Calculations with SevenNet-0 in SevenNet were run to find the share of V replaced by Nb that brought the density of V3Ni (Pm-3n) to 6.83 g/cm³ within 0.08 g/cm³. Runs were restricted to 0, 16.7, 66.7, 83.3 and 100 %.

The starting point was 66.7 %. The result was 7.99 g/cm³. This was too high. With only one run, the direction was not yet known, so a second run was made at 16.7 %. It gave 7.14 g/cm³.

Moving further in the same direction, a run at 0 % yielded 6.86 g/cm³. The result met the target of 6.83 g/cm³ within the tolerance, so no further runs were made.